Which of 10 crystals that contain titanium has a formation energy of -3.7034 eV/atom, within 0.1000 eV/atom? We calculate the formation energy one candidate at a time with r2SCAN in VASP 6.6.1. Earlier calculations supply the mean nearest-neighbour distance for all candidates. We list them in the table below.

```
candidate	structure	mean nearest-neighbour distance (Å)
Sr2TiSnO6	I4/m	2.1027
Li4ZrTiO6	C2	2.0104
ZrHf2TiO8	P2	2.0056
La2MgTiO6	P4/mmm	2.0751
Ti2NbCN2	Amm2	2.1362
ZrHf2Ti2N5	C2/m	2.1797
Sr2TiVO6	P4/mmm	2.0944
TiWC2	Pmm2	2.1765
TiIr	Pmma	2.6593
ZrTi2MoSi4	Pmm2	2.5601
```

Earlier results for crystals that contain titanium show that those with a larger mean nearest-neighbour distance mostly have a higher formation energy. We use this to guide the choice.

The search begins with Ti2NbCN2 and obtains -1.4919 eV/atom. Too high, so we turn to a smaller mean nearest-neighbour distance and pick ZrHf2TiO8 (2.0056 Å). The result is -3.7133 eV/atom. This meets the target -3.7034 eV/atom, so this crystal is the one we look for. The search ends after two runs.